We seek the biaxial strain in its plane at which TiSnSe4 (single layer) has a mean nearest-neighbour distance of 2.6209 Å. A deviation of 0.0010 Å is accepted. The mean nearest-neighbour distance is calculated with PBE, using CP2K. Only the settings 0, +0.8, +1.6 and +3.2 % can be computed. Values between them are not available.

A first calculation at +3.2 % yields 2.6457 Å. The current value is too high. We recall that stretching a crystal usually moves its atoms apart. This points to +1.6 % as the next setting, and the calculation gives 2.6331 Å. A straight line through the last two runs reaches the target at about +0.05 %. The nearest available setting is 0 %. It gives 2.6205 Å. The result is close enough to 2.6209 Å. The search is complete after three runs.